### Finding the biaxial strain in the (0001) plane that gives MoSeS (R3m) the wanted minimum direct gap

The goal is to find the biaxial strain in the (0001) plane at which the minimum direct gap for MoSeS (R3m) comes to 1.650 eV, within 0.020 eV. I ran LDA calculations in GPAW 26.7.0 at several settings. For the geometries, I used structures that had already been relaxed with r2SCAN+D3(BJ), a different method. Runs are limited to -1.5, -0.75, 0, +0.75 and +1.5 %, and no other settings are available.

The first setting tried is 0 %, which gives 1.563 eV.

The value is below the target, but a single run doesn't show the direction. A second run at +0.75 % gives 1.488 eV.

A straight-line fit to the last two runs points to about -0.87 %. The nearest setting is -0.75 %, with a result of 1.644 eV.

This one is inside the tolerance, which ends the search.

All of the runs mentioned so far are collected here, oldest first:

| strain (%) | minimum direct gap (eV) |
|---|---|
| 0 | 1.563 |
| 0.75 | 1.488 |
| -0.75 | 1.644 |